Searching crystals that contain copper for a chosen band gap

We had 12 crystals that contain copper and wanted one with a band gap of 0.682 eV, give or take 0.080 eV. Each candidate took its own r2SCAN+D4 calculation in the unnamed code, one after the other. Earlier calculations had already given us the formation energy of all the candidates. They are listed here.

| candidate | structure | formation energy (eV/atom) |
|---|---|---|
| GaCuO2 | R-3m | -1.5431 |
| Cu3AsSe3S | R3m | -0.2087 |
| BaSrCu2S2F2 | P4mm | -2.3259 |
| Li4CuAgSb2 | R3m | -0.4751 |
| ZnGa2CdCu2S6 | P1 | -0.8004 |
| Cu3AsSeS3 | R3m | -0.2846 |
| Cu8SeSO2 | F-43m | -0.2377 |
| Cu3AsSe2S2 | Cmm2 | -0.2450 |
| GaCdCuS3 | Cm | -0.7578 |
| Be2GaCuS4 | I-42m | -1.0147 |
| AlCuS2 | P6_3/mmc | -0.8936 |
| AlCuO2 | R-3m | -2.0462 |

The choice was guided by earlier results for crystals that contain copper, where those with a higher formation energy mostly had a smaller band gap.

The first candidate was AlCuS2, and its band gap came out as 1.712 eV. To bring the value down, the next pick had a higher formation energy. It was Cu3AsSe3S, whose formation energy was -0.2087 eV/atom, and the result was 0.000 eV. Going by a straight line through the two latest results, we wanted a formation energy near -0.4815 eV/atom. That pointed to Li4CuAgSb2, with -0.4751 eV/atom, which gave 0.733 eV. This was the crystal we wanted, so we stopped there.